### Finding a target minimum direct gap among crystals that contain sulfur

Among 8 crystals that contain sulfur, which one has a minimum direct gap of 1.3 eV (within 0.1 eV)? We compute candidates singly with WC in Elk. We take the crystal structures from an earlier relaxation with PBE+D3(BJ).

The mean atomic mass is known beforehand for every candidate, as the table shows.

```
candidate,structure,mean atomic mass (u)
SnS2,P6_3mc,60.94
ZrSnSe2S2,P-3m1,72.00
GaInS2,R3m,62.17
ZrPtS4,P2/m,69.09
InS,C2/m,73.44
HfS2,CdI2 type,80.87
WSeS,P-3m1,98.29
WMoSe2S2,P3m1,83.64
```

To choose candidates, we use a trend from earlier results: among crystals that contain sulfur, a higher mean atomic mass mostly comes with a larger minimum direct gap.

WMoSe2S2 comes first. Its minimum direct gap is 1.5 eV. The value lies above the target, so the next candidate has a lower mean atomic mass: HfS2 at 80.87 u, giving 1.7 eV. With HfS2, the value moves the wrong way, which shows that the mean atomic mass is not the only factor. We keep searching. Since the value is too high, we choose ZrPtS4, with a lower mean atomic mass of 69.09 u, and obtain 0.7 eV. Fitting a straight line to the last two results places the target at a mean atomic mass of about 76.16 u. InS, at 73.44 u, is the closest of those left, and its result is 1.3 eV. With this the target 1.3 eV is reached, and this crystal is our answer. The search uses four runs.